# Screening iron-doped crystals that contain silicon for a target change in volume per atom

The question addressed here is which of 14 iron-doped crystals that contain silicon has a change in volume per atom of -0.94 %, within 0.10 %. The change in volume per atom is calculated with PET-OMat-S in UPET 0.3.1, one candidate at a time. The following table lists the distance to the site's neighbours of the candidates, taken from earlier calculations.

```
candidate   crystal structure                      defect  mean distance to neighbours (Å)
Mg2SiGeN4                P2_1  Fe-doped, cell of 32 atoms                             1.92
Y2Si2O7                  C2/m  Fe-doped, cell of 33 atoms                             1.84
Co3Ni2Si10               C2/m  Fe-doped, cell of 30 atoms                             2.31
TiSiC2                   P3m1  Fe-doped, cell of 48 atoms                             1.91
Si7Ge2SnC6                 Pm  Fe-doped, cell of 32 atoms                             2.01
RuSi                    P2_13  Fe-doped, cell of 64 atoms                             2.67
CoPdIr2Si8               Cmmm  Fe-doped, cell of 24 atoms                             2.33
SiGe                    P-6m2  Fe-doped, cell of 36 atoms                             2.37
Co3Si                P6_3/mmc  Fe-doped, cell of 24 atoms                             2.48
Rh3Si2                  P-3m1  Fe-doped, cell of 30 atoms                             2.64
TaSiC2                 P6_3mc  Fe-doped, cell of 32 atoms                             1.99
VSiC2                     R3m  Fe-doped, cell of 28 atoms                             1.95
TiCoNiSi6                P3m1  Fe-doped, cell of 36 atoms                             2.31
LuNbSi2O8               I-4m2  Fe-doped, cell of 36 atoms                             1.82
```

The choice is guided by earlier results for iron-doped crystals that contain silicon, in which those with a larger distance to the site's neighbours mostly have a smaller change in volume per atom.

1. Starting with Fe-doped SiGe, the calculation gives a change in volume per atom of 0.03 %.
2. The result lies above the target. Moving to a larger distance to the site's neighbours, the next candidate is Fe-doped Rh3Si2, at 2.64 Å, and it gives -0.94 %.

Having reached the target after two runs, the search ends with this crystal.